We sought which of 9 crystals that contain nickel has a density of 3.6 g/cm³, within 0.4 g/cm³, calculating the density one candidate at a time with PBEsol in VASP 6.6.1. The following table lists the mean atomic mass, already known, for each of the candidates.

| candidate | structure | mean atomic mass (u) |
|---|---|---|
| HfCoNiSi2 | P4/nmm | 70.5 |
| Y3Ni13B2 | P6/mmm | 58.4 |
| NiCl3 | R-3c | 41.3 |
| Mn2CdNiSb2 | R3m | 87.4 |
| TaNiGe2 | I4/mmm | 96.2 |
| Al5CoNi4 | P4/mmm | 42.9 |
| CoNiRu2 | Pmm2 | 79.9 |
| CoNiPt2 | P4/mmm | 126.9 |
| NiAu3 | Cu3Au type | 162.4 |

In earlier results for crystals that contain nickel, crystals with a higher mean atomic mass mostly had a higher density as well, which guides the selection here.

We began with CoNiRu2, whose density comes out as 11.1 g/cm³.

With the result above the target, we turned to NiCl3, whose mean atomic mass of 41.3 u is lower, and found 3.7 g/cm³.

This matches the target of 3.6 g/cm³ within the tolerance, so this crystal is the one in question.